The task is to find the biaxial strain in the (001) plane at which Al4Co2RhRu (I4/mmm) has an in-plane stress of -3.2 GPa, give or take 0.6 GPa. We use r2SCAN in the unnamed plane-wave code and try one setting after another. Only -1.5, -0.75, +0.75 and +1.5 % are available as settings for the runs, and any answer must be chosen from among them.

At +0.75 %, the starting point of the search, the result is 3.0 GPa.

With a value that is too high, we can use what physics tells us to pick the next setting. In this case more stretching needs more tensile stress, which points toward -0.75 %, and that setting gives -3.2 GPa. This is close enough to -3.2 GPa to count as a match, so no further runs are needed. In total we made two runs.